### Crystals of space group I-42m that contain selenium with a given effective hole mass

Among 10 crystals of space group I-42m that contain selenium, one with an effective hole mass of 1.65 mₑ within 0.05 mₑ is sought. r2SCAN calculations in GPAW treat one candidate at a time.

Earlier calculations give the band gap of each candidate, listed below.

| candidate | band gap (eV) |
|---|---|
| Mg2AlAgSe4 | 2.4 |
| TaCu3Se4 | 0.6 |
| TiZnCu2Se4 | 0.6 |
| Li2AgPSe4 | 1.6 |
| CaCu2GeSe4 | 1.0 |
| Ca2GaCuSe4 | 1.1 |
| NbCu3Se4 | 0.3 |
| Cu2AgPSe4 | 0.5 |
| MgCu2GeSe4 | 0.5 |
| Mg2AlCuSe4 | 1.9 |

Among crystals of space group I-42m that contain selenium, a larger band gap has mostly gone with a larger effective hole mass in earlier results. The choice of the next candidate relies on this, within crystals of space group I-42m that contain selenium only.

Starting with TiZnCu2Se4, the calculated effective hole mass is 1.56 mₑ.

This is too low, so a crystal with a larger band gap is next: CaCu2GeSe4, with 1.0 eV. It gives 0.76 mₑ.

CaCu2GeSe4 does not follow the rule of thumb, and the band gap evidently is not all that matters. The search goes on. The next candidate, Li2AgPSe4, has a larger band gap of 1.6 eV and gives 0.97 mₑ.

The result falls short of the target. Next is Mg2AlCuSe4, whose band gap is larger at 1.9 eV, and it gives 0.98 mₑ.

The next candidate, Mg2AlAgSe4, has a larger band gap of 2.4 eV and gives 1.62 mₑ.

The search stops here, since this crystal meets the target. Total: five runs.